**Searching among crystals that contain aluminium for a target band gap**

Out of 14 crystals that contain aluminium, we wanted the one whose band gap is 4.02 eV, give or take 0.20 eV. Each candidate was calculated in turn with WC, using FLEUR. Before these calculations, the structures were relaxed with PBEsol, which is a different method from the one used for the values here.

The table below gives the mean atomic mass of each candidate, which was known in advance.

```
candidate,mean atomic mass (u)
AlBP2 (P-4m2),24.9
TaMn2Al (Heusler),79.5
AlGaCu2O4 (P-3m1),36.0
AlNiCu (P3m1),49.7
Al2O3 (R3m),20.4
LaAlO3 (R-3c),42.8
Sc6AlInN8 (C2/m),32.7
GaAlP2 (P-4m2),39.7
Sc3AlIn2N6 (P3m1),39.6
Al2GaInSe6 (P-3m1),71.2
AlBSb2 (P3m1),70.3
Nb6AlSb (Pm-3),88.3
Al2CuRh (Heusler),55.1
Sc4AlInN6 (Cm),33.8
```

Among crystals that contain aluminium, a higher mean atomic mass has mostly gone with a smaller band gap in earlier results. I used that to guide the choice.

I started with Nb6AlSb, which gives 0.00 eV. That is too low, so the next candidate should have a lower mean atomic mass: Sc6AlInN8, with a mean atomic mass of 32.7 u. It gives 0.53 eV. Since the value falls short, the next candidate is Al2O3, whose mean atomic mass of 20.4 u is lower. The result is 4.09 eV. This crystal is the answer, since its result is within the tolerance of the target.